Our target is a band gap of 2.575 eV, within 0.100 eV, among 10 crystals that contain aluminium. Candidates are calculated one at a time with PBE+D3 in GPAW. Structural relaxation was carried out separately, with r2SCAN+D3(BJ), ahead of these calculations.

Below, the candidates are listed together with their known mean atomic mass.

```
candidate,structure,mean atomic mass (u)
Al2PN,P3m1,24.7
AlB7N8,Cm,13.4
Al6Te2Se3S,Cm,57.2
AlB7P8,Fmm2,21.9
AlB7P8,Pmm2,21.9
Al8Te3Se3S2,Pm,56.2
AlB3N4,C2/m,14.4
AlB7N8,Fmm2,13.4
AlB3N4,Imm2,14.4
AlB7As8,Fmm2,43.9
```

In earlier results for crystals that contain aluminium, candidates with a higher mean atomic mass mostly had a smaller band gap, so we let the mean atomic mass steer the search.

The search starts with AlB7P8 (Fmm2), which gives 0.589 eV. Being below the target, this calls for a candidate with a lower mean atomic mass. AlB7N8 (Fmm2), at 13.4 u, gives 3.641 eV. The result exceeds the target, which points to a higher mean atomic mass. We therefore take AlB3N4 (C2/m) (14.4 u) and obtain 2.576 eV. The result falls within the tolerance, so this is the crystal the search was after.